At what biaxial strain in the (001) plane does ZnSiAs2 (I-42d) have a minimum direct gap of 1.213 eV, within 0.009 eV? This is determined by calculation, using PBEsol in VASP. Runs are limited to -3, -2, -1 and 0 %, and no intermediate settings are available.

We began at -2 %, which gives 1.194 eV. Too low, and the direction is not yet known, so a second point was taken at 0 %, giving 1.030 eV. The last step went the wrong way, so the next run was at -3 %, on the other side. It gives 1.217 eV. This is within tolerance of the target, so the search ends after three runs.

The following table summarises every run, in the sequence in which each was made.

```
strain (%)  minimum direct gap (eV)
-2                            1.194
0                             1.030
-3                            1.217
```